We want to find the pressure at which the mean nearest-neighbour distance of Cu2O (Pn-3m) comes to 1.829 Å, to within 0.001 Å, using rigid-ion Morse calculations in LAMMPS 22 Jul 2025. The setup allows runs at 0, 2, 4 and 6 GPa only, and nothing in between.

A first run at 0 GPa yields 1.849 Å. Our current value was too high. Physics helps here: pressure usually brings the atoms closer together. That fixes the side of the next setting, 4 GPa, and the run there gave 1.829 Å. This result is inside the tolerance, so the search is complete.